At which share of Ge replaced by Si does the Poisson's ratio of Ge (diamond) come to 0.2140, within 0.0008? Runs with PBE in GPAW 26.7.0 were made to find out. No runs were possible between or beyond the listed settings, which were 25, 62.5, 87.5 and 100 %.

The first run, at 25 %, gave 0.2005. With the first run already at the end of the available settings and its result too low, only one side was left to search. The run at 87.5 % followed and gave 0.2137. This was within the tolerance, and the search ended after two runs.